The task is to find a crystal among 12 films that contain silicon whose minimum direct gap is 3.728 eV. A deviation of 0.100 eV is allowed. We calculate one candidate after another with PBE in VASP. The table below lists the mean nearest-neighbour distance of each candidate from earlier calculations.

| candidate | crystal structure | film | mean nearest-neighbour distance (Å) |
|---|---|---|---|
| HfSiC2(11-20) | R3m | 9.9 Å | 1.9371 |
| CdSiAs2(110) | I-42d | 8.5 Å | 2.4301 |
| ZnSiP2(110) | I-42d | 5.7 Å | 2.2461 |
| SiPb(10-10) | wurtzite | 3.8 Å | 2.6841 |
| LaNbSi2O8(100) | I-4m2 | 7.0 Å | 1.7388 |
| SiGeO4(010) | Cmmm | 15.5 Å | 1.8164 |
| CdSiN2(11-20) | R3m | 7.9 Å | 1.8329 |
| SnSiO4(100) | P2_1 | 4.6 Å | 1.6980 |
| Cd2Si2As3P(11-20) | – | 8 Å, P at the surface | 2.3755 |
| Si2CN4(100) | Aea2 | 8.3 Å | 1.4818 |
| Lu2Si2O7(110) | C2/m | 10.7 Å | 1.7417 |
| ZrSiO4(110) | F-43m | 8.8 Å | 1.6812 |

The choice is guided by earlier results for films that contain silicon. In those, the mean nearest-neighbour distance and the minimum direct gap mostly move in opposite directions. A larger mean nearest-neighbour distance therefore points to a smaller minimum direct gap. The first candidate is SiPb(10-10). Its minimum direct gap comes out as 1.028 eV. Too low. We move to a smaller mean nearest-neighbour distance and choose HfSiC2(11-20) (1.9371 Å). The result is 0.893 eV. The result for HfSiC2(11-20) moved away from the target. This goes against the rule of thumb. So the mean nearest-neighbour distance is not all that counts. We continue the search. We are below the target. Next is Si2CN4(100), with a smaller mean nearest-neighbour distance of 1.4818 Å. Its result is 3.720 eV. This crystal meets the tolerance. The search ends after three runs.